One candidate at a time, PET-OMat-S calculations in UPET give the surface energy of 10 films with (11-20) faces, until one reaches 0.37 J/m² within 0.06 J/m². Earlier calculations give the mean nearest-neighbour distance of each candidate, listed below.

```
candidate,crystal structure,film,mean nearest-neighbour distance (Å)
Pb2SeS(11-20),R-3m,8.6 Å,2.796
Ca3SeS2(11-20),P-6m2,8.0 Å,2.732
Co2PBr(11-20),P-6m2,4.9 Å,2.220
GaN(11-20),R-3m,4.7 Å,1.684
AlB2(11-20),P6/mmm,6.0 Å,1.910
TaNbC2(11-20),P-6m2,5.6 Å,2.078
AlAg(11-20),WC type,6.0 Å,2.684
CaSiGe(11-20),R3m,3.9 Å,2.562
Pt(11-20),hcp,6.9 Å,2.618
CdGeN2(11-20),P3m1,4.9 Å,1.916
```

Earlier results for films with (11-20) faces show that those with a larger mean nearest-neighbour distance mostly have a lower surface energy, which guides the choice.

The first candidate is AlAg(11-20), with a surface energy of 0.78 J/m². The value is above the target. A candidate with a larger mean nearest-neighbour distance, Pb2SeS(11-20) at 2.796 Å, gives 0.24 J/m². A straight line through the last two points meets the target at a mean nearest-neighbour distance of about 2.769 Å, so Ca3SeS2(11-20) (2.732 Å) is next. It gives 0.71 J/m². After three runs, the search ends without a match. The results so far and the rule guiding the search place the wanted mean nearest-neighbour distance between 2.732 Å and 2.796 Å, and no untried candidate falls in that range. The closest result was that of Pb2SeS(11-20), at 0.24 J/m².